### Screening crystals that contain tin for a target value of formation energy

The question here is which of 15 crystals that contain tin has a formation energy of −0.67 eV/atom, within 0.05 eV/atom. The formation energy is calculated with PBE+D3(BJ) in GPAW 26.7.0, for one candidate at a time.

Each candidate's mean atomic mass is known beforehand, as the following table shows.

```
candidate          mean atomic mass (u)
ZrSnP2I2 (Pm)                        88
VSnTe4 (P-3m1)                      113
ReSnTeS3 (P3m1)                      88
GeSnSe3S (Cm)                        77
ReSnS4 (P-6m2)                       72
Hf2MoSnS8 (P3m1)                     69
CdSnAs2 (I-42d)                      95
MgSnO2 (P4mm)                        44
ZrHfTiSnS8 (P2/m)                    58
SnPF (P3m1)                          56
ZrSn4S10 (P-3m1)                     59
TiSn2Te6 (P-3m1)                    117
TiSn4Se2S8 (P3m1)                    62
TaSnSe2S2 (P-6m2)                    87
ZrSn3S8 (P2/m)                       59
```

Earlier results for crystals that contain tin show that those with a higher mean atomic mass mostly have a higher formation energy as well, and this guides the choice among the candidates.

A first calculation, for VSnTe4, gives −0.15 eV/atom.

This is too high, so a crystal with a lower mean atomic mass comes next: ZrSnP2I2, whose mean atomic mass is 88 u. It gives −0.51 eV/atom.

The last two results, read as a straight line, place the target at a mean atomic mass of about 77 u. This points to GeSnSe3S, the nearest of the remaining candidates at 77 u, which gives −0.30 eV/atom.

Contrary to the rule of thumb, GeSnSe3S takes the result further from the target, which shows that the mean atomic mass is not the only factor at work. We continue the search all the same. Being too high, this points towards a lower mean atomic mass. The candidate ZrSn4S10, with a mean atomic mass of 59 u, gives −0.78 eV/atom.

Joining the last two results by a straight line suggests a mean atomic mass of about 63 u for the target. Among the crystals not yet calculated, TiSn4Se2S8, with 62 u, lies nearest, and its result is −0.66 eV/atom.

This is the crystal that was sought, and the search ends here.